The search covers 10 crystals of three elements. The goal is a density within 0.40 g/cm³ of 5.39 g/cm³, computed with MACE-MPA-0 in MACE 0.3.16 for one candidate after another. The following table gives the mean atomic mass, already known, for each candidate.

| candidate | structure | mean atomic mass (u) |
|---|---|---|
| Si3GePb2 | F222 | 95 |
| SrAuAs | P6_3/mmc | 120 |
| FePt6Si | P4/mmm | 157 |
| Hf3CrN4 | C2/m | 80 |
| Ti2NiMo3 | Cm | 74 |
| Si4Ge5Pb | R3m | 68 |
| ScPdRu | Imma | 84 |
| Ca2Mn3O8 | C2/m | 29 |
| Ta2CN | Imm2 | 97 |
| TaGaO4 | Pmc2_1 | 52 |

In earlier results on crystals of three elements, the density was mostly higher for those with a higher mean atomic mass. This trend guides the choice.

Ti2NiMo3 is calculated first and gives 8.02 g/cm³. The last result is above the target, so TaGaO4 follows, whose mean atomic mass of 52 u is lower. It yields 6.89 g/cm³. To bring the value down, the next choice has a lower mean atomic mass: Ca2Mn3O8, with 29 u, giving 3.94 g/cm³. The search ends without a match. Based on the results so far and the rule guiding the search, the wanted crystal should have a mean atomic mass between 29 u and 52 u, but none of the untried candidates falls in that range. The closest result was that of Ca2Mn3O8, at 3.94 g/cm³.